Dependence of the effective hole mass of TaCu3S4 (P-43m) on share of S replaced by Se

Calculations with r2SCAN in VASP are used to find the share of S replaced by Se at which the effective hole mass of TaCu3S4 (P-43m) is 0.819 mₑ, within 0.009 mₑ. Runs can be performed at 0, 25, 50, 75 and 100 % and at no other settings.

At 25 %, the first calculation yields 0.757 mₑ. As the result is too low and its dependence on the setting is not yet known, a second run follows at 50 %, which yields 0.696 mₑ. The change moved the value away from the target. The next run is therefore made on the other side, at 0 %, and yields 0.821 mₑ. With this result inside the tolerance, the search ends.